Using MACE 0.3.16 with MACE-MPA-0, the search determines the pressure at which the lattice parameter c of W3MoO12 (I4mm) equals 7.783 Å, within a tolerance of 0.010 Å. Calculations are limited to a fixed set of settings, namely 0, 3, 6 and 12 GPa.

At 0 GPa, the starting point, the result is 7.869 Å. The value obtained so far is too high. Because pressure usually shortens the lattice parameters, the search moves to 3 GPa, which gives 7.789 Å. The result is within the tolerance, so the workflow accepts it and stops the search.